**Finding the biaxial strain in the (0001) plane that gives YNi5 (P6/mmm) the mean nearest-neighbour distance we want**

At which biaxial strain in the (0001) plane does YNi5 (P6/mmm) reach a mean nearest-neighbour distance of 2.493 Å, within 0.001 Å? We answer that by running MACE-MPA-0 calculations in MACE. The runs are limited to 0, +1, +2 and +3 %, with nothing in between.

First try: +2 %, which gives 2.499 Å. The value so far is too high, and we know that stretching a crystal usually moves its atoms apart. That points us to +1 %, which gives 2.496 Å. From a straight line through the last two runs, the target should be around 0.0 %. We run at 0 %, the nearest available setting, and get 2.493 Å. This result meets the target within the tolerance, and with three runs made, we're finished.